Calculations with UPET at the PET-OMat-S level were used to find the biaxial strain in the (0001) plane for which the mean nearest-neighbour distance of CrFeO3 (R-3) lies within 0.002 Å of 1.966 Å. Only a fixed set of settings could be run, namely -2, -1, 0, +1 and +2 %.

A first run at +1 % resulted in 1.995 Å. The last result was too high, and because stretching a crystal usually moves its atoms apart, the following run used 0 %. It returned 1.985 Å. A straight line through the last two runs reaches the target at about -1.9 %. The nearest available setting is -2 %, and it gave 1.967 Å. The result meets the target of 1.966 Å within the tolerance, which ended the search after three runs.

The complete sequence of runs is given below.

```
strain (%)	mean nearest-neighbour distance (Å)
1	1.995
0	1.985
-2	1.967
```